The maximum zone-centre phonon frequency without LO shift of crystals that contain zinc: selection of a crystal with the wanted value

Among 12 crystals that contain zinc, one with a maximum zone-centre phonon frequency without LO shift of 566 cm⁻¹ within 20 cm⁻¹ is searched for. Each candidate is calculated in turn with PBEsol using VASP.

For each candidate, the bulk modulus from previous calculations is shown in the table below.

```
candidate,bulk modulus (GPa)
ZnHg2Te3 (I-4m2),44.50
ZnGeAsP (P3m1),69.60
ZnNi3C (Pm-3m),219.65
Zn4Ga2O7 (P6_3/mmc),164.58
ZnHgSe2 (P6_3mc),55.86
Na2ZnSnO4 (C2/m),108.90
Mg3ZnS4 (P-43m),63.01
Mg2Zn3O5 (Imm2),135.03
MgZnCd2Te4 (Pm),41.81
ZnHg2Te2S (Imm2),49.90
ZrZn (CsCl type),118.21
ZnCN2 (R-3m),123.16
```

For crystals that contain zinc, earlier calculations indicate that the maximum zone-centre phonon frequency without LO shift is mostly higher where the bulk modulus is higher. Candidates are selected with this in mind.

The search starts with ZnHgSe2, for which 224 cm⁻¹ is obtained.

Too low. A higher bulk modulus is chosen next, that of ZnGeAsP (69.60 GPa), which yields 365 cm⁻¹.

A straight line through the last two results puts the target at a bulk modulus of about 89.19 GPa. Na2ZnSnO4 comes nearest among those left (108.90 GPa) and gives 563 cm⁻¹.

This crystal is therefore the one that was sought, and the search ends.